## Finding the biaxial strain in the (0001) plane that gives MgSiAs2 (R-3m) a chosen density of states near the Fermi level

The question: at which biaxial strain in the (0001) plane does the density of states near the Fermi level of MgSiAs2 (R-3m) reach 0.53 states/eV per atom, within 0.01 states/eV per atom? Calculations with PBE in SIESTA 5.4.2 answer it. Runs are available only at 0, +1, +2 and +3 %.

The starting point is 0 %. There the value is 0.41 states/eV per atom. The search starts at the edge of the range of settings. That first value is already too low. So every remaining candidate lies on one side. Next comes +2 %. The result is 0.49 states/eV per atom. Draw a straight line through the last two results. It meets the target near +3.0 %. We run the nearest setting, +3 %, and get 0.53 states/eV per atom. The result is close enough to 0.53 states/eV per atom. The search is complete after three runs.

All runs so far are collected below in the order in which they were carried out.

```
strain (%)  DOS within 0.2 eV of the Fermi level (states/eV per atom)
0                                                                0.41
2                                                                0.49
3                                                                0.53
```